Calculations with PBEsol in GPAW are used to find the thickness of a film with (10-10) faces at which the electron affinity of GaAs (wurtzite) equals 3.588 eV within 0.020 eV. Runs are restricted to 3.5, 6.9, 10.4 and 13.9 Å, and the search is confined to these settings.

The search begins at 10.4 Å, with a result of 3.951 eV. Since the result is too high and a single run says nothing about direction, 13.9 Å is tried next. The result is 4.075 eV. The step took the result further from the target, so the search turns to 6.9 Å. It gives 3.937 eV. The result moved the right way, though not far enough. At 3.5 Å, the next run gives 3.591 eV. This is within the tolerance. The search is complete after four runs.